We search for the biaxial strain in the (001) plane that brings the volume per atom of Si2Ge (C2/c) to 20.62 Å³. The tolerance is 0.06 Å³. All runs use PBE in GPAW 26.7.0. We can run at -3.6, -2.4, -1.2 and 0 %. No other settings are possible.

A run at 0 % comes first. It gives 21.52 Å³.

The current value is too high. The next setting follows from physics, because stretching a crystal usually gives it more volume. We choose -1.2 %. It yields 21.08 Å³.

A linear estimate from the last two runs points to about -2.5 %. We run at -2.4 %, the closest setting available. The result is 20.66 Å³.

This falls within the tolerance of the target value, 20.62 Å³. The search ends after three runs.